Finding the biaxial strain in the (001) plane that gives Ba2ZrS4 (I4/mmm) a target volume per atom

Using VASP 6.6.1 at the PBEsol level, we searched for the biaxial strain in the (001) plane giving Ba2ZrS4 (I4/mmm) a volume per atom of 27.62 Å³, within 0.04 Å³. The settings open to us are limited to -1, -0.5, 0, +0.5 and +1 %.

We started at -1 %, which gives 26.83 Å³.

The value so far is too low. Since stretching a crystal usually gives it more volume, the next run uses -0.5 %, which gives 27.03 Å³.

The last two points, joined by a straight line, meet the target at about +0.97 %. We used +1 %, the nearest setting, which gives 27.62 Å³.

That meets the tolerance, and the search finishes after three runs.